Target: a mean nearest-neighbour distance of 1.8213 Å (tolerance 0.0006 Å) for CrAl3O6 (R3), to be reached by adjusting the pressure. Method rigid-ion Morse, code LAMMPS 22 Jul 2025. Runs are possible at 0, 1.5, 3 and 6 GPa only.

The first run, at 0 GPa, gives 1.8256 Å.

The search moves to 1.5 GPa, because the value is too high and pressure usually brings the atoms closer together. At 1.5 GPa the result is 1.8228 Å.

The last two results, joined by a straight line, reach the target at about 2.3 GPa. At 3 GPa, the nearest available setting, the result is 1.8200 Å.

Between the neighbouring settings 1.5 GPa and 3 GPa the result passes through 1.8213 Å, yet neither is within tolerance. The nearer of the two is 3 GPa, giving 1.8200 Å. The linear estimate for the target is about 2.3 GPa.